## Comparing crystals of space group I4mm against a target formation energy

Calculations with PBEsol, run in VASP, are made one candidate at a time to find which of 13 crystals of space group I4mm reaches a formation energy of −2.62 eV/atom, within 0.10 eV/atom.

The mean nearest-neighbour distance of each candidate is known from earlier calculations and is listed below.

```
candidate         mean nearest-neighbour distance (Å)
Ba3HfGeO7                                       2.161
HfRuWN3                                         2.027
CoNiIrSi6                                       2.332
VW2Si3Ge3                                       2.592
Fe2Co2NiPt3                                     2.530
TaNb3In2Ge4Sb2                                  2.736
SrNi2BiP                                        2.482
Cu2Au2BiSb                                      2.704
Ba4Pd8Sb4P3N                                    2.592
Al4CoNiPd2                                      2.528
KLuIrO4                                         2.058
LaTiAgO4                                        2.046
Sr2ZrTi2SnPb2O12                                2.093
```

Within crystals of space group I4mm, those with a larger mean nearest-neighbour distance have mostly shown a higher formation energy in earlier results, and this guides the search. Calculating CoNiIrSi6 first gives a formation energy of −0.55 eV/atom. The result lies above the target. The next candidate therefore has a smaller mean nearest-neighbour distance: LaTiAgO4, at 2.046 Å, which gives −2.63 eV/atom. The result is close enough to −2.62 eV/atom, so this crystal is the one the search was looking for.